### Screening crystals of space group Cm for a chosen value of the density

Among 9 crystals of space group Cm, the aim is to find one with a density of 4.4 g/cm³, within 0.2 g/cm³, calculating one candidate at a time with MACE-MPA-0 in MACE.

Each candidate's mean atomic mass is known in advance, as the following table shows.

| candidate | mean atomic mass (u) |
|---|---|
| Zr4Hf2C3N3 | 67 |
| Ni5Pd3B4 | 55 |
| CuAgSnSe3 | 88 |
| W2MoSi5Ge | 75 |
| MgZnHgSe3 | 88 |
| Al4SbAs2P | 51 |
| Al3AsP2 | 36 |
| ScBP2 | 29 |
| In2Te2S | 103 |

For crystals of space group Cm, earlier results indicate that a higher mean atomic mass usually comes with a higher density. The search uses this as a guide.

For Al3AsP2, the first candidate, the density comes out as 2.8 g/cm³.

With the value too low, Al4SbAs2P follows, having a higher mean atomic mass of 51 u. It gives 3.6 g/cm³.

From a straight line through the last two points, a mean atomic mass of about 66 u should meet the target. The nearest candidate left is Zr4Hf2C3N3, at 67 u, giving 8.9 g/cm³.

The last two results, joined by a straight line, point to a mean atomic mass of about 53 u. With 55 u, Ni5Pd3B4 comes closest of the remaining candidates. Its result is 8.5 g/cm³.

Taken together, the four runs narrow the expected mean atomic mass of the wanted crystal to the range between 51 u and 55 u, with 4.4 g/cm³ as the aim. None of the candidates not yet tried lies in that range, so the search stops here. The closest value obtained was 3.6 g/cm³, for Al4SbAs2P.